### A search over biaxial strain in the (100) plane for a chosen mean nearest-neighbour distance of Fe2CoNi (P2/m)

To find the biaxial strain in the (100) plane at which Fe2CoNi (P2/m) had a mean nearest-neighbour distance of 2.388 Å, within 0.003 Å, a series of PBE calculations was run in VASP 6.6.1. Only the settings -2.4, -1.6, -0.8 and 0 % were available for the runs.

At 0 %, the first run gave 2.438 Å. At this stage the result was too high. It is known that stretching a crystal usually moves its atoms apart, so the search moved to −1.6 %. There the value was 2.406 Å. A straight line through the last two runs reached the target at about −2.50 %. The nearest available setting was −2.4 %, which gave 2.388 Å. The result lay within the tolerance of the target, so the search for 2.388 Å was complete after three runs.